Finding the strain along [0001] under uniaxial stress that gives AlGa5N6 (R3) the wanted volume per atom

The goal is a volume per atom of 11.48 Å³ for AlGa5N6 (R3), with a tolerance of 0.01 Å³, and the setting we vary is the strain along [0001] under uniaxial stress. Each run is a PET-OMat-S calculation in UPET. The set of possible runs is limited to -1, -0.5, 0, +0.5 and +1 %.

We start at 0 % and get 11.56 Å³. The current value is too high. It is known that stretching a crystal usually gives it more volume. Following that, the next setting is -1 %, with a result of 11.48 Å³. So the result falls within the tolerance, and the search is finished after two runs.